### Tuning PdPt (R-3m) to a target Fermi velocity by way of the biaxial strain in the (0001) plane

Goal: find the biaxial strain in the (0001) plane at which the Fermi velocity of PdPt (R-3m) reaches 3.812 ×10⁵ m/s, within 0.030 ×10⁵ m/s. Calculations with MS2 in VASP 6.6.1 answer this. We can run at -3, -2, -1 and 0 %, nothing in between.

First run at 0 % gives 3.672 ×10⁵ m/s. -1 % comes next, because the first run, made at an extreme setting, gave too low a value and left settings on one side only. Result: 3.682 ×10⁵ m/s.

Moving further in the same direction, to -2 %, gives 3.759 ×10⁵ m/s. By a straight line through the last two points, the target lies at about -2.7 %. The run at -3 %, the closest setting available, gives 3.907 ×10⁵ m/s. Neither -3 % nor -2 % is within the tolerance, although 3.812 ×10⁵ m/s falls between their results and no available setting lies between them. Best: -2 %, 3.759 ×10⁵ m/s. Interpolating linearly gives about -2.4 %.